**Target energy above the bulk within sheets that contain bismuth: candidate search**

Which of 12 sheets that contain bismuth has an energy above the bulk of 0.30 J/m², within 0.01 J/m²? Candidates are calculated one after another with PET-MAD-S 1.6+D3(BJ) in UPET 0.3.1. Values of mean nearest-neighbour distance already calculated for the candidates are collected in the following table.

\begin{tabular}{lrr}
\hline
candidate & form & mean nearest-neighbour distance (Å) \\
\hline
BiTeI & 2 layers & 3.11 \\
BiSbN2F2 & 2 layers & 2.07 \\
In2BiSbTe6 & single layer & 2.96 \\
Bi3SbTe3S3 & 2 layers & 2.88 \\
BiSb3Te3Se3 & 2 layers & 2.86 \\
Bi2Sb4Te3Se6 & 2 layers & 2.86 \\
BiSbSe3 & 2 layers & 2.85 \\
BiSb3Te4Se2 & 2 layers & 2.96 \\
BiSbI6 & 2 layers & 3.04 \\
BiSbTe2S & 2 layers & 2.93 \\
Bi2BrClO2 & 2 layers & 2.58 \\
GeBiTe3 & 2 layers & 2.67 \\
\hline
\end{tabular}

The choice is guided by a trend seen in earlier results for sheets that contain bismuth: as the mean nearest-neighbour distance rises, the energy above the bulk mostly falls.

1. The first candidate is BiSbTe2S, with an energy above the bulk of 0.39 J/m².
2. This is too high, so a crystal with a larger mean nearest-neighbour distance is taken next: BiTeI, with 3.11 Å. It gives 0.30 J/m².

This crystal is therefore the one that was sought, and the search ends.